We want the share of Mo replaced by Ta at which MoN (WC type) has a volume per atom of 10.808 Å³, with a tolerance of 0.040 Å³. Each run is an r2SCAN calculation in GPAW. Only the following settings can be used in a run: 0, 33.3, 66.7 and 100 %.

We start at 0 %. The result is 10.072 Å³.
The result of the first run, made at the edge of the range of settings, was below the target. This leaves settings on one side only. Of these, 66.7 % is run next, with the result 10.557 Å³.
Continuing in the same direction, we run at 100 %. The result is 10.786 Å³.
This result is within the tolerance, and the search ends after three runs.